For MnFe2CoB2 (Cm), the biaxial strain in the (001) plane required for an in-plane stress of 4.9 GPa within 0.5 GPa is located by successive SevenNet-0 runs in SevenNet. Calculations are available only at the following settings: -1.6, -0.8, +0.8 and +1.6 %.

The search starts at +0.8 %, giving 2.5 GPa.

The current value is too low. Since more stretching needs more tensile stress, the next run uses +1.6 % and gives 4.7 GPa. This meets the target of 4.9 GPa within tolerance, and the search stops.